### Selecting from films that contain cadmium by surface energy

Which of 11 films that contain cadmium has a surface energy of 0.35 J/m², within 0.02 J/m²? The search answers this by calculating one candidate at a time with PBE in GPAW.

Earlier calculations give the mean nearest-neighbour distance for every candidate. They are listed below.

```
candidate        crystal structure    film  mean nearest-neighbour distance (Å)
MgCd2Te3(11-20)               P3m1   7.0 Å                                2.789
CdSnO3(001)                   Pnma   8.3 Å                                2.107
CdZnS2(11-20)                  R3m   4.0 Å                                2.325
CdCu2Sn(11-20)               P-6m2   8.4 Å                                2.585
CdAs(001)                     Pbca   8.2 Å                                2.569
CdSnTe3(11-20)                 R3m   6.5 Å                                2.796
Cd2TeSe(11-20)                P3m1  11.3 Å                                2.687
Cd3Te2Se(010)                 Imm2   6.9 Å                                2.718
KCdCl3(010)                   Pnma   8.1 Å                                2.613
CdS(110)               zinc blende   8.4 Å                                2.499
Cd2SnTe3(100)               I4/mmm   4.4 Å                                2.856
```

The choice of candidates is guided by earlier results. For films that contain cadmium, those with a larger mean nearest-neighbour distance mostly have a lower surface energy.

The first run is for CdSnTe3(11-20). It gives 0.20 J/m².

The target is higher than this. A smaller mean nearest-neighbour distance is needed. Cd2TeSe(11-20), with 2.687 Å, yields 0.17 J/m².

The value for Cd2TeSe(11-20) moved away from the target. This shows that the mean nearest-neighbour distance is only part of the picture. The search proceeds. Since the result is below the target, the next candidate should have a smaller mean nearest-neighbour distance. We choose CdAs(001) (2.569 Å), which gives 0.33 J/m².

The result matches the target of 0.35 J/m² within the tolerance. The search ends with this crystal.